Which of 8 crystals that contain chlorine has a band gap of 3.66 eV, within 0.30 eV? We calculate the band gap one candidate at a time with G0W0@PBEsol in VASP. The crystal structures had been relaxed with r2SCAN before these calculations. For each candidate, the mean atomic mass is known in advance:

```json
[
  {"candidate": "K2SnCl6 (Fm-3m)", "mean atomic mass (u)": 45.51},
  {"candidate": "LiCl (rock salt)", "mean atomic mass (u)": 21.20},
  {"candidate": "GaCdS2Cl (P2/m)", "mean atomic mass (u)": 56.34},
  {"candidate": "RbClO3 (R3m)", "mean atomic mass (u)": 33.78},
  {"candidate": "Mg4AsBr3Cl2 (P-62m)", "mean atomic mass (u)": 48.28},
  {"candidate": "InCdS2Cl (P2/m)", "mean atomic mass (u)": 65.36},
  {"candidate": "NaCl (rock salt)", "mean atomic mass (u)": 29.22},
  {"candidate": "Mg4AsCl5 (P-62m)", "mean atomic mass (u)": 34.94}
]
```

We choose candidates with one rule in mind: in earlier results for crystals that contain chlorine, those with a higher mean atomic mass mostly had a smaller band gap.

The calculation for InCdS2Cl, our first candidate, gives a band gap of 1.43 eV. Because the result is too low, GaCdS2Cl is calculated next. Its mean atomic mass of 56.34 u is lower, and it yields 1.63 eV. The result is below the target, which points to a crystal with a lower mean atomic mass. For K2SnCl6, with a mean atomic mass of 45.51 u, the value obtained is 4.92 eV. Following a straight line through the last two points, we look for a mean atomic mass near 49.66 u. That leads to Mg4AsBr3Cl2 (48.28 u), with a result of 3.65 eV. The search is complete: Mg4AsBr3Cl2 gives 3.65 eV, found in four runs.